## Matching a target mean nearest-neighbour distance of PbSe (rock salt) through adjustment of the biaxial strain in the (001) plane

The aim is to determine the biaxial strain in the (001) plane at which the mean nearest-neighbour distance of PbSe (rock salt) reaches 3.093 Å to within 0.004 Å. The question is addressed through calculations with PET-MAD-S 1.6 in UPET. Runs were possible at -2.4, -1.6, -0.8 and 0 % only, and the discussion below is confined to these settings.

The search begins at -1.6 %, where the result is 3.043 Å. At 0 %, the calculation gives 3.093 Å. This setting was selected because the preceding value was too low and because stretching a crystal usually moves its atoms apart. With this result, the target of 3.093 Å is met within the tolerance, and the search concludes after two runs.